# Screening films that contain hafnium for a set value of density of states near the Fermi level

Candidates from a set of 11 films that contain hafnium are calculated in turn, with r2SCAN in the unnamed plane-wave code, until one has a density of states near the Fermi level within 0.02 states/eV per atom of 0.37 states/eV per atom. For each candidate, the mean nearest-neighbour distance is already available from previous calculations.

```
candidate	crystal structure	film	mean nearest-neighbour distance (Å)
ZrHf2TiN4(010)	C2/m	6.3 Å	2.07
Zr3HfN4(100)	Imm2	7.9 Å	2.16
HfWO4(010)	Pmn2_1	9.8 Å	1.96
Hf3PdSi4(100)	–	14 Å, Pd at the surface	2.53
Y4HfN5(110)	I4/m	5.3 Å	2.22
BaHfAs2(11-20)	R-3m	6.0 Å	2.79
ZrHfSn(10-10)	P-62m	6.7 Å	2.93
HfTi3N4(010)	C2/m	7.6 Å	2.02
Hf2Ti2Si6GeSn(100)	–	9 Å, Sn at the surface	2.56
HfN(10-10)	NiAs type	5.4 Å	2.17
Hf3Si2(101)	P4/mbm	9.6 Å	2.60
```

Previous results for films that contain hafnium relate the two properties. Those with a larger mean nearest-neighbour distance mostly have a higher density of states near the Fermi level, and this directs the choice.

For the first candidate, Hf3Si2(101), the calculated density of states near the Fermi level is 0.73 states/eV per atom. A value above the target calls for a smaller mean nearest-neighbour distance. The choice is HfN(10-10), whose mean nearest-neighbour distance is 2.17 Å, and its result is 0.23 states/eV per atom. A straight line through the last two results puts the target at a mean nearest-neighbour distance of about 2.29 Å. Of the remaining candidates, Y4HfN5(110) is nearest, with 2.22 Å. It gives 0.29 states/eV per atom. To raise the value, a candidate with a larger mean nearest-neighbour distance is taken: Hf3PdSi4(100), at 2.53 Å. The result is 0.38 states/eV per atom. The target was 0.37 states/eV per atom. This crystal meets it within the tolerance, so the search stops here.